### Finding a crystal with a wanted electron affinity among films with (001) faces that contain oxygen

Which of the 12 films with (001) faces that contain oxygen reaches an electron affinity of 1.012 eV, within 0.200 eV? We answer this by calculating candidates one at a time with PBEsol in SIESTA. We did not relax the structures with the same method. They had been relaxed with PBE before these calculations.

The table below lists the band gap of each candidate, taken from earlier calculations.

| candidate | crystal structure | film | band gap (eV) |
|---|---|---|---|
| Al4GeO8(001) | C2/m | 22.9 Å | 1.781 |
| PbSeO3(001) | P2_1/m | 19.2 Å | 2.917 |
| Li2CO3(001) | C2/c | 8.7 Å | 5.121 |
| MgWO4(001) | P2/c | 7.5 Å | 2.706 |
| Al2Ga2SiO8(001) | C2/m | 7.5 Å | 1.393 |
| CaWO4(001) | I4_1/a | 11.5 Å | 3.815 |
| LuNbO4(001) | P2_1 | 10.7 Å | 2.783 |
| SiO2(001) | P4_2/mnm | 6.7 Å | 2.044 |
| HfGeO4(001) | I4_1/a | 5.3 Å | 3.162 |
| In2MoO6(001) | P4_2/mnm | 9.6 Å | 1.241 |
| ZnWO4(001) | P2/c | 5.0 Å | 3.771 |
| HfO2(001) | Pbca | 5.1 Å | 2.729 |

Among films with (001) faces that contain oxygen, a larger band gap has mostly gone together with a smaller electron affinity in earlier results. That trend helps decide which candidate to try next.

Our first calculation was for Al2Ga2SiO8(001). Its electron affinity is 5.282 eV. That is too high, so the next candidate should have a larger band gap. We chose CaWO4(001), whose band gap is 3.815 eV, and it gives 3.623 eV. Too high. We therefore moved to a larger band gap and took Li2CO3(001), with 5.121 eV. It yields 1.034 eV. The result lies close enough to 1.012 eV, which makes this crystal the one we wanted. The search ended after three runs.